### Finding a chosen change in volume per atom among bismuth-doped crystals

This entry searches 11 bismuth-doped crystals for one with a change in volume per atom of 5.20 %, within 0.10 %. Each candidate is calculated in turn with PBE in the unnamed code.

Here are the candidates together with their distance to the site's neighbours, as found in earlier calculations.

| candidate | crystal structure | defect | mean distance to neighbours (Å) |
|---|---|---|---|
| HfO2 | P2_1/c | Bi-doped, cell of 24 atoms | 2.291 |
| Si3Ge2Sn2C3 | R3m | Bi-doped, cell of 40 atoms | 2.357 |
| Si3Ge2SnN8 | Pm | Bi-doped, cell of 28 atoms | 2.176 |
| Ca2SnO4 | Pbam | Bi-doped, cell of 28 atoms | 2.272 |
| Pt8Si5Ge3 | Pm | Bi-doped, cell of 32 atoms | 2.894 |
| MoSiC2 | R3m | Bi-doped, cell of 28 atoms | 2.322 |
| SiGe | wurtzite | Bi-doped, cell of 48 atoms | 2.680 |
| Cd2GeSnO6 | R3 | Bi-doped, cell of 40 atoms | 2.182 |
| SrSnB2O6 | R-3 | Bi-doped, cell of 40 atoms | 2.258 |
| Ta3CN2 | Amm2 | Bi-doped, cell of 36 atoms | 2.410 |
| Ga4FeAgSe8 | C2 | Bi-doped, cell of 28 atoms | 2.793 |

The choice here is guided by earlier results for bismuth-doped crystals, where a larger distance to the site's neighbours has mostly come with a smaller change in volume per atom. The search starts with Bi-doped MoSiC2, which gives 4.46 %. That is below the target. Next comes Bi-doped Cd2GeSnO6, with a smaller distance to the site's neighbours of 2.182 Å, and it gives 5.17 %. That matches 5.20 % within the tolerance, so this crystal is the one sought, found after two runs.